Out of 12 films that contain magnesium, the goal is one with a surface energy of 1.279 J/m², within 0.050 J/m². Candidates are calculated one after another with SevenNet-l3i5+D3(BJ) in SevenNet. The mean nearest-neighbour distance of every candidate is available from previous calculations, listed below.

```
candidate      crystal structure    film  mean nearest-neighbour distance (Å)
Mg2SeS(11-20)                R3m   8.3 Å                               2.4236
MgO(001)               rock salt   4.2 Å                               2.1028
MgSiAs2(110)               I-42d  10.5 Å                               2.3961
MgZnF4(100)                 Cmmm   6.7 Å                               1.9776
MgHfTiO5(001)               C2/m  10.1 Å                               1.9231
Mg4TeSe3(010)                 Cm   6.4 Å                               2.5439
MgZn2O3(010)                Imm2  19.6 Å                               1.9594
MgGeN2(11-20)               P3m1   4.8 Å                               1.8643
MgTi2O5(001)                Cmcm   9.9 Å                               1.8489
MgZnCdO3(100)             P2_1/m  11.0 Å                               2.0906
MgTiO3(001)                 C2/m   6.4 Å                               1.9139
MgZnO2(11-20)               P3m1   8.2 Å                               1.9405
```

Earlier results for films that contain magnesium show that those with a larger mean nearest-neighbour distance mostly have a lower surface energy. That is a useful guide when choosing the next candidate.

For MgHfTiO5(001), the first one tried, the surface energy is 1.845 J/m². Too high. A larger mean nearest-neighbour distance should help, so MgO(001) is next, with a mean nearest-neighbour distance of 2.1028 Å, and it gives 1.302 J/m². So this crystal is the one, found after two runs.